Our question concerns Hf2NiCu (Amm2): what biaxial strain in the (010) plane brings its Fermi velocity to 2.282 ×10⁵ m/s, give or take 0.007 ×10⁵ m/s? To find out, we run PBEsol calculations in Quantum ESPRESSO 7.5. The calculations in this exercise can only be run at the following settings: -0.8, 0, +0.8 and +1.6 %.

Our first run is at +1.6 %, and it comes out at 2.143 ×10⁵ m/s.

Run one took an extreme setting and fell short. Settings on one side are all that is left. Trying +0.8 % gives 2.144 ×10⁵ m/s.

The result improved but did not reach the target, so we continue to 0 %, where the calculation gives 2.200 ×10⁵ m/s.

A straight line through the last two runs reaches the target at about -1.17 %. The nearest available setting is -0.8 %, and it gives 2.278 ×10⁵ m/s.

That is close enough to the target of 2.282 ×10⁵ m/s, and the search stops after four runs.